### A search among crystals that contain antimony for a wanted effective hole mass

The task is to find, among 15 crystals that contain antimony, one whose effective hole mass equals 3.29 mₑ within 0.10 mₑ. Calculations with PBEsol in VASP are done one candidate at a time.

For each candidate, the band gap has already been calculated. We collect these values here.

```
candidate,structure,band gap (eV)
Al8Ga2Sb5AsP4,C2,0.7
KSbO2,C2/c,1.8
ScSbSe3,R3m,0.7
LaFeSb2O6,R3,1.0
Al4Sb3P,Pmm2,0.5
TaVSb2O10,Cm,1.1
Mg2SbCl,R3m,0.5
Al5Sb4As,I-4,1.1
Ca12BiSb3P2O3,Fmm2,0.9
AlGa2Sb3,Imm2,0.4
RbSn2Sb3O12,R-3,1.7
CaSb2O6,P-31m,2.8
Al5Sb2P3,I-4m2,0.8
Al5SbAs4,R3m,0.5
Al8Sb7As,Fmm2,1.0
```

We draw on earlier results for crystals that contain antimony. In these, a larger band gap usually comes with a larger effective hole mass. The search is guided accordingly. We begin with Ca12BiSb3P2O3. The result is 0.28 mₑ. This is too low. The next candidate should have a larger band gap. We take KSbO2, with a band gap of 1.8 eV. It gives 1.98 mₑ. The value is too low. A larger band gap is called for, so CaSb2O6 comes next (2.8 eV). The result is 3.25 mₑ. The search is complete after three runs. This is the crystal sought.